There are 10 sheets that contain hafnium to choose from. We want one whose band gap is 0.9 eV, to within 0.1 eV. The band gap is calculated for each candidate in turn, with GPAW at the PBEsol level.

The table below shows the mean nearest-neighbour distance for each candidate. These values come from earlier calculations.

| candidate | mean nearest-neighbour distance (Å) |
|---|---|
| Zr3HfSe6S2 | 2.612 |
| ZrHfN2Cl2 | 2.316 |
| ZrHfSnSe2S4 | 2.542 |
| Hf2Pt2Se7S | 2.532 |
| Hf4TeS7 | 2.550 |
| HfWSe4 | 2.572 |
| HfTaTeSeS2 | 2.552 |
| Hf2PtSnS8 | 2.482 |
| Hf4BrN4Cl3 | 2.284 |
| HfTe2 | 2.861 |

The choice is guided by earlier results for sheets that contain hafnium. They show that a larger mean nearest-neighbour distance mostly comes with a smaller band gap. Candidate 1 is ZrHfSnSe2S4. It gives 0.7 eV. The result is below the target. The next candidate should have a smaller mean nearest-neighbour distance. We take Hf2PtSnS8, whose mean nearest-neighbour distance is 2.482 Å, and get 0.9 eV. This crystal matches the target within the tolerance. The search is done.